The question considered here is the biaxial strain in the (110) plane at which ZrO2 (P4_2/nmc) attains a strain normal to the plane of 1.316 %, with a tolerance of 0.100 %. Calculations with PET-OMat-S, carried out in UPET, are used to answer it. Calculations are available only at -3, -1.5, +1.5 and +3 %.

The first run, at −1.5 %, gives 0.627 %. So far the result is too low. It is known that a crystal that is stretched in a plane usually gets thinner across it. The search therefore moves to −3 %, and the result there is 1.256 %. This satisfies the tolerance. The search therefore ends, having required two runs in total.